Runs with MACE-MPA-0 in MACE 0.3.16 are used to pin down the biaxial strain in the (010) plane at which the density of AuHgPb8 (C222) equals 11.01 g/cm³, to within 0.02 g/cm³. We can run at -3, -1.5, 0, +1.5 and +3 % and at no other settings.

Starting at 0 %, the result is 10.95 g/cm³.

-3 % was chosen next because stretching a crystal usually lowers its density and the last value was too low. It comes out at 11.09 g/cm³.

The last two runs, joined by a straight line, point to roughly -1.3 %. Running at -1.5 %, the nearest available, gives 11.02 g/cm³.

With 11.02 g/cm³ at -1.5 %, the target of 11.01 g/cm³ is met, and the search ends after three runs.